The question was at which biaxial strain in the (0001) plane the density of Ga6AsP5 (P3m1) comes to 4.28 g/cm³, within 0.01 g/cm³. We answered it with PBE+D3 calculations in GPAW. Runs can be performed at -1, 0, +1 and +2 %, and at no other setting.

At 0 %, the first calculation gave 4.20 g/cm³. So far the result is too low. It is known that stretching a crystal usually lowers its density. The search therefore moves to -1 %. There the value is 4.27 g/cm³. This lies within the tolerance of the target value. No further runs are needed.